This section records a search among 10 crystals that contain yttrium for one with a mean nearest-neighbour distance of 2.786 Å, with a tolerance of 0.050 Å. Candidates are calculated one after another with PBEsol using VASP. Each candidate is listed below together with its mean atomic mass, which is already known.

```
candidate	mean atomic mass (u)
YSc2In2N5 (I4/mmm)	47.85
YScAl2O6 (I-42m)	28.38
Li4YNbO6 (C2)	25.46
RbYTe2 (R-3m)	107.39
Y5GaN6 (Amm2)	49.86
Y2Al3GaIn2O12 (R3)	37.51
YAlO3 (Cm)	32.78
YAu (CsCl type)	142.94
YScIn2O6 (R3)	45.95
YGa (Cmcm)	79.31
```

In earlier results for crystals that contain yttrium, a larger mean nearest-neighbour distance was mostly found where the mean atomic mass was higher. This relation, limited to crystals that contain yttrium, is used to select candidates. The search starts with YScIn2O6, which gives 2.112 Å. Too low, so the search moves to a higher mean atomic mass. RbYTe2, at 107.39 u, yields 3.204 Å. The last two results, taken on a straight line, point to a mean atomic mass of about 83.87 u. Of those still untried, YGa (79.31 u) lies closest, and it gives 2.800 Å. Being within the tolerance, this crystal satisfies the search, and no further candidates are examined.